## Search over share of Na replaced by Ag for a target density in Na3CuI4 (P-43m)

Calculations with PBE in the unnamed code serve to locate the share of Na replaced by Ag at which Na3CuI4 (P-43m) reaches a density of 3.877 g/cm³, within 0.100 g/cm³. The available settings were limited to 0, 33.3, 66.7 and 100 %.

A first run is made at 0 % and gives 3.275 g/cm³. Starting at the edge of the range produced a result that was too low. The search therefore continues on the one remaining side with 66.7 %, for which the calculation gives 4.670 g/cm³. Linear estimation from the last two runs gives about 29 %. At 33.3 %, the closest setting available, the result is 3.944 g/cm³. This is within the tolerance, and the search ends after three runs.